## NbVN2 (P3m1): dependence of the volume per atom on pressure

The aim is to find the pressure at which the volume per atom of NbVN2 (P3m1) equals 11.894 Å³ to within 0.020 Å³. Calculations were performed with PBE in Quantum ESPRESSO 7.5. Within this data set, the setting takes the values 0, 1.5, 3 and 6 GPa only.

The first run, at 0 GPa, gives 11.966 Å³.

It is known that pressure lowers the volume per atom. As the value so far is too high, the next run used 1.5 GPa and yielded 11.886 Å³.

This meets the target within the tolerance, so the search terminates.